Which of 12 films with (110) faces that contain copper has a work function of 4.126 eV, within 0.030 eV? The work function is calculated with PBEsol in Quantum ESPRESSO, one candidate at a time. Each candidate's mean nearest-neighbour distance is known from earlier calculations and appears in the following table.

| candidate | crystal structure | film | mean nearest-neighbour distance (Å) |
|---|---|---|---|
| Ni3Cu2(110) | I4/mmm | 7.0 Å | 2.41 |
| FeCu3(110) | – | 10 Å, Fe at the surface | 2.49 |
| Cu2AuSn(110) | Cmcm | 10.0 Å | 2.59 |
| ScInCu2(110) | Heusler | 11.2 Å | 2.71 |
| Ta2AlCu(110) | Pmmm | 4.6 Å | 2.65 |
| CrFeNiCu(110) | P4mm | 3.4 Å | 2.34 |
| Al4Cu3Sn2(110) | – | 12 Å, Sn at the surface | 2.48 |
| AlNiCuRh(110) | Pmm2 | 6.4 Å | 2.50 |
| CoCuAg2(110) | P4mm | 7.7 Å | 2.48 |
| NiCu5(110) | P4/mmm | 5.3 Å | 2.46 |
| ZrAlCu2(110) | Heusler | 4.4 Å | 2.63 |
| ZnNi2Cu(110) | Heusler | 6.0 Å | 2.40 |

The choice rests on earlier results for films with (110) faces that contain copper, in which a larger mean nearest-neighbour distance mostly comes with a smaller work function. The first candidate is ZrAlCu2(110), and its work function comes out as 4.323 eV. That lies above the target. Choosing a larger mean nearest-neighbour distance leads to ScInCu2(110), at 2.71 Å, which gives 4.109 eV. This crystal is the one that was looked for, so the search ends here.